# Setting the minimum direct gap of Si3GeO8 (R-3) through the biaxial strain in the (0001) plane

We search for the biaxial strain in the (0001) plane that brings the minimum direct gap of Si3GeO8 (R-3) to 2.3 eV ± 0.1 eV. All runs use rev-vdW-DF2 in CP2K. The crystal structures were relaxed beforehand with PBEsol. The choice of setting is limited to -1.5, 0, +1.5 and +3 %.

We start at 0 %. The result is 2.8 eV. The result exceeds the target. With one point the direction is unknown, so we try +3 %, which gives 1.9 eV. Drawing a straight line through the last two results gives about +1.7 %. At +1.5 %, the nearest setting, the result is 2.3 eV. This lies within the tolerance. The search stops here, after three runs.

Table of all runs, in the order carried out:

| strain (%) | minimum direct gap (eV) |
|---|---|
| 0 | 2.8 |
| 3 | 1.9 |
| 1.5 | 2.3 |